Sought: a crystal among 8 crystals that contain zirconium whose density is 9.5 g/cm³, within 0.1 g/cm³. The density is obtained with LDA in SIESTA, for one candidate at a time. Known values of the mean atomic mass for the candidates are given in the following table.

```
candidate	structure	mean atomic mass (u)
ZrTaAlC	P6_3mc	78
ZrSi	NiAs type	60
ZrH2	I4/mmm	31
Sr2ZrO4	I4/mmm	47
ZrRh	CsCl type	97
Ba2ZrTiO6	Fm-3m	51
Mg2ZrO4	Imma	29
Sr2ZrHfO6	P4/mcc	54
```

Earlier results for crystals that contain zirconium show that those with a higher mean atomic mass mostly have a higher density. This was used to guide the choice of candidates. For the first candidate, Sr2ZrHfO6, a value of 6.8 g/cm³ is found. With the result too low, ZrRh is taken next, as its mean atomic mass of 97 u is higher. It gives 9.5 g/cm³. The target of 9.5 g/cm³ is matched within the tolerance by this crystal, and the search was closed after two runs.